**Strain along [001] under uniaxial stress as a control parameter for the volume per atom of WMo5C6 (Amm2)**

Calculations with PBEsol in VASP are used to locate the strain along [001] under uniaxial stress at which WMo5C6 (Amm2) has a volume per atom of 10.174 Å³, within 0.004 Å³. Calculations are available only at -1.5, -1, -0.5 and 0 %.

The search starts at 0 %, where the result is 10.203 Å³. So far the value is too high. It is known that stretching a crystal usually gives it more volume. The next run accordingly used -0.5 % and obtained 10.175 Å³. This satisfies the tolerance around the target 10.174 Å³, and the search concludes after two runs.